The aim here is to find the biaxial strain in the (0001) plane that gives CaPbF4 (R-3m) a band gap of 4.85 eV, within 0.01 eV. I ran the calculations with r2SCAN+rVV10 in VASP. Before these calculations, the crystal structures were relaxed with PBEsol. The settings are limited to -2, -1, 0, +1 and +2 %, so any run has to use one of them.

I began with a run at −1 % and got 4.88 eV. The value is too high, and one run alone does not show the direction. A second run at +1 % gave 4.96 eV. The last two runs put the target at about −1.8 % on a straight line. At −2 %, the nearest available setting, I got 4.85 eV. So −2 % is the setting I was looking for: it gives 4.85 eV. The search ended after three runs.